The aim was to find, among 13 crystals of space group P4/nmm that contain oxygen, a crystal whose band gap is 1.97 eV to within 0.09 eV. Each candidate was calculated separately using PBE in VASP 6.6.1. For guidance, the table gives the known mean atomic mass of every candidate.

```
candidate   mean atomic mass (u)
LaZnNO                     58.57
LaMnSbO                    82.90
NbAsO5                     35.40
LaCoPO                     61.20
LiLaTiO4                   36.82
LiPd2BiO4                  61.59
Cd3SiO5                    49.48
MgZn2SiO5                  29.24
ReMoO6                     47.27
SnSO                       55.59
DyClO                      71.32
BaSrScNbO6                 45.88
CuGeO2                     42.04
```

The choice of the next candidate is guided by earlier results for crystals of space group P4/nmm that contain oxygen, in which a higher mean atomic mass mostly coincided with a smaller band gap. The calculation for SnSO, the first candidate, gives 0.00 eV. The value is too low. Moving to a lower mean atomic mass, the next candidate was MgZn2SiO5, with 29.24 u, and it gave 1.91 eV. This crystal is accordingly the one that was being looked for, and no further candidates need to be examined.